The question here is at which pressure the lattice parameter a of Ga4Sb3As (Cm) reaches 13.954 Å, within 0.007 Å. I answered it with r2SCAN calculations in VASP. We were limited to runs at 0, 0.5, 1, 1.5 and 2 GPa.

The first run, at 1 GPa, gives 14.024 Å.

So far the result is too high. Since pressure usually shortens the lattice parameters, the next setting should be 2 GPa. The run with 2 GPa gives 13.952 Å.

The search ends here. The setting 2 GPa gives 13.952 Å, which meets the target.

Interpolation between the runs suggests that 13.954 Å is reached exactly at about 1.972 GPa.